At which thickness of a film with (11-20) faces does the mean nearest-neighbour distance of AlGa2N3 (P3m1) reach 1.8889 Å, within 0.0010 Å? Calculations with SevenNet-l3i5 in SevenNet 0.13.0 are used to find out. The available settings are limited to 4.8, 6.4, 8 and 9.5 Å.

We start at 9.5 Å, which gives 1.8922 Å. Run one used an extreme setting, and its value was too high. That leaves settings on one side only, and 8 Å comes next, giving 1.8882 Å. That falls within tolerance, which finishes the search in two runs.